The search covers 11 crystals that contain indium, looking for a minimum direct gap of 3.0 eV give or take 0.1 eV. Each candidate is calculated in turn, with PBEsol in VASP 6.6.1. Below are the candidates and their already known mean atomic mass.

```
candidate           mean atomic mass (u)
LaSc2InO6 (R32)                       44
YGa2InN4 (R3m)                        50
AlGa6InN8 (Cm)                        42
Ga3InCu4O8 (P-3m1)                    44
AlInO3 (R-3c)                         38
Cs2ScInH6 (Fm-3m)                     43
Sc2Al3InN6 (P31m)                     31
Al5In3Sb8 (P3m1)                      91
AlInP2 (I-42d)                        51
AlGa2In3N6 (Cm)                       50
Y2InCu3O6 (C2/m)                      48
```

Earlier results suggest a rule for crystals that contain indium. Those with a higher mean atomic mass mostly show a smaller minimum direct gap, and the next candidate is picked accordingly.

First candidate: AlInP2. It gives 1.6 eV. The result falls short. Choosing a lower mean atomic mass leads to Sc2Al3InN6 (31 u), which gives 2.9 eV. Sc2Al3InN6 gives 2.9 eV, close enough to 3.0 eV, after two runs in all.